We searched 11 crystals that contain molybdenum for one with a minimum direct gap of 1.7 eV, to within 0.1 eV. Candidates were calculated one after the other with HSE06 in VASP. Before these calculations, the structures were relaxed with a different method, r2SCAN+rVV10. The table below lists the mean atomic mass of each candidate, which is already known.

| candidate | structure | mean atomic mass (u) |
|---|---|---|
| MoBr6 | Im-3m | 82.20 |
| ZnMoO4 | I4_1/a | 37.55 |
| Mo4Te7Se | P3m1 | 113.00 |
| WMo3Te6S2 | Imm2 | 108.45 |
| MoCl6 | Im-3m | 44.09 |
| WMo2Te4Se2 | P3m1 | 116.01 |
| Mo4Te6SeS | P3m1 | 105.04 |
| Mo2TeS3 | P3m1 | 69.28 |
| Mo2Te3S | Imm2 | 101.13 |
| WMo3Se8 | Imm2 | 91.95 |
| MoF6 | Im-3m | 29.99 |

For crystals that contain molybdenum, earlier results indicate that the minimum direct gap is mostly smaller where the mean atomic mass is higher. The choice of candidates follows this trend.

For the first candidate, WMo3Te6S2, the calculation yields a minimum direct gap of 0.9 eV.

This is below the target, so we turned to WMo3Se8, whose mean atomic mass of 91.95 u is lower. Its result is 1.8 eV.

That matches the target of 1.7 eV, so this is the crystal sought, found after two runs.